At which biaxial strain in the (001) plane does Mn3SnC (Pm-3m) have a strain normal to the plane of 1.312 %, to within 0.100 %? Calculations with PET-OMat-S in UPET 0.3.1 are used to answer this. The available settings are -2, -1, +1 and +2 %, and runs at settings in between are not possible.

At +2 %, the first result is −0.788 %. At present the value is too low. Physics tells us that a crystal that is stretched in a plane usually gets thinner across it, so −1 % comes next. Its result is 0.585 %. Following a linear estimate from the last two results, the target lies near −2.6 %, so the next run is at −2 %. It gives 1.248 %. Being within the tolerance, this result concludes the search.